At which biaxial strain in the (001) plane does the density of SiGeO4 (Cmmm) reach 5.39 g/cm³, within 0.01 g/cm³? Calculations with PBEsol in GPAW 26.7.0 answer this. The possible settings are -2, -1, 0, +1 and +2 %, and no others.

First result: 5.24 g/cm³, at 0 %. Because stretching a crystal usually lowers its density, a result that is too low points to -2 %. That run gives 5.39 g/cm³. That matches 5.39 g/cm³ within tolerance, so the search stops here, after two runs.